**Finding the strain along [110] under uniaxial stress that gives Ba2ScNbO6 (P4/mmm) a target mean nearest-neighbour distance**

Which strain along [110] under uniaxial stress gives Ba2ScNbO6 (P4/mmm) a mean nearest-neighbour distance of 2.2010 Å, within 0.0006 Å? We address this with PET-OMat-S calculations in UPET 0.3.1. Calculations are available only at 0, +1, +2 and +3 %.

The initial setting is +1 %. It yields 2.2046 Å.

The result to date is too high. The next step follows from the fact that stretching a crystal usually moves its atoms apart. Setting 0 % gives 2.2009 Å. The target, 2.2010 Å, is thus met within the tolerance. In total the search took two runs.